# Mg2Zn3O5 (Cm): setting the formation energy through the choice of share of Zn replaced by Cd

Which share of Zn replaced by Cd brings the formation energy of Mg2Zn3O5 (Cm) to -1.9429 eV/atom, within 0.0200 eV/atom? Calculations with LDA in CP2K can answer this. Calculations can only be run at the following settings: 0, 33.3, 66.7 and 100 %.

At 100 %, the calculation gives -1.7302 eV/atom.
Since the starting point was an extreme setting and the result was too high, the search can only move in one direction. The next candidate is 66.7 %, and it yields -1.8395 eV/atom.
A straight line through the last two runs reaches the target at about 35 %. The nearest available setting is 33.3 %, which gave -1.9500 eV/atom.
With the result inside the tolerance, the search stops at this point.

For completeness, the runs are listed here in the order in which they were done.

```
share replaced (%)  formation energy (eV/atom)
100                                    -1.7302
66.7                                   -1.8395
33.3                                   -1.9500
```